Selecting among crystals of space group C2 by their band gap

This page records a search among 13 crystals of space group C2 for a band gap of 3.65 eV (tolerance 0.20 eV). Each candidate was calculated individually with PBEsol as implemented in GPAW. The geometries were taken from an earlier relaxation performed with PBE. Each candidate is listed below together with its known mean atomic mass.

\begin{tabular}{lr}
\hline
candidate & mean atomic mass (u) \\
\hline
Ti4Si7Ge & 38 \\
B3BiO6 & 34 \\
TiTaSi2Ge2 & 72 \\
Ti2GeO6 & 29 \\
AlGa2P3O12 & 25 \\
Si2SnCO8 & 26 \\
TiNbSi2Ge2 & 57 \\
GaIn10Pb & 119 \\
Sc2Al2GaInN6 & 34 \\
Al8NiCu3 & 39 \\
Sc3GaIn2N6 & 43 \\
AuB3O6 & 33 \\
Zn2GeP2I2 & 74 \\
\hline
\end{tabular}

Among crystals of space group C2, a higher mean atomic mass has in earlier results mostly gone together with a smaller band gap, and the search makes use of this. The search begins with Ti4Si7Ge, which gives 0.00 eV. The value lies below the target. AlGa2P3O12, whose mean atomic mass is lower at 25 u, is therefore calculated next and gives 4.61 eV. The last two results define a straight line. It reaches the target at a mean atomic mass of about 28 u. Among those left, Ti2GeO6 is closest, at 29 u, and gives 3.71 eV. This crystal meets the target within the tolerance and is the one sought.